Which of these 9 crystals of space group C2/m that contain nitrogen has a density of 5.6 g/cm³, within 0.2 g/cm³? We calculate the density with PET-OMat-S in UPET 0.3.1, one candidate at a time. Here are the candidates together with their known mean atomic mass.

\begin{tabular}{lr}
\hline
candidate & mean atomic mass (u) \\
\hline
Ga3AlN4 & 36.5 \\
Zr2HfCrN4 & 58.6 \\
Hf2Ti5N7 & 49.6 \\
YSc4N5 & 33.9 \\
Hf2CN & 95.7 \\
TaNb2N3 & 68.1 \\
LiN3 & 12.2 \\
ScGaN2 & 35.7 \\
ZrTiN2 & 41.8 \\
\hline
\end{tabular}

Earlier results for crystals of space group C2/m that contain nitrogen show that those with a higher mean atomic mass mostly have a higher density. We use this to guide the choice.

1. For ZrTiN2, our first candidate, the calculation gives 6.3 g/cm³.
2. That is too high, so we turn to a crystal with a lower mean atomic mass: Ga3AlN4, with 36.5 u. It gives 6.4 g/cm³.
3. With Ga3AlN4, the result moved away from the target although the mean atomic mass pointed the other way. We take this into account and go on. To bring the result down, we pick a crystal with a lower mean atomic mass, namely YSc4N5 at 33.9 u. The calculation gives 4.6 g/cm³.
4. Too low. We therefore choose ScGaN2, with a higher mean atomic mass of 35.7 u, and obtain 5.5 g/cm³.

This crystal is the one we were looking for, since its result lies within the tolerance of the target.